This search aims to find which of 12 crystals of the CsCl type reaches a maximum zone-centre phonon frequency without LO shift of 346 cm⁻¹, to within 8 cm⁻¹. The calculations use PBEsol in VASP, one crystal after another. Earlier calculations already provide the volume per atom of each candidate, listed in the table below.

```
candidate  volume per atom (Å³)
HfOs                       16.7
TiBe                       12.3
ZrIn                       21.5
TiPd                       15.3
NiPd                       12.6
TiZn                       14.9
MgRh                       14.7
NiB                         7.7
BaCa                       49.5
ZnFe                       11.9
TiAu                       16.7
MgSc                       22.6
```

The choice is guided by a trend seen in earlier results for crystals of the CsCl type: those with a larger volume per atom mostly have a lower maximum zone-centre phonon frequency without LO shift. For HfOs, the first crystal tried, the result is 156 cm⁻¹. Since the value is below the target, the search moves to a crystal with a smaller volume per atom, namely NiB (7.7 Å³), which gives 341 cm⁻¹. This is within the tolerance of the target value, so this crystal is the answer.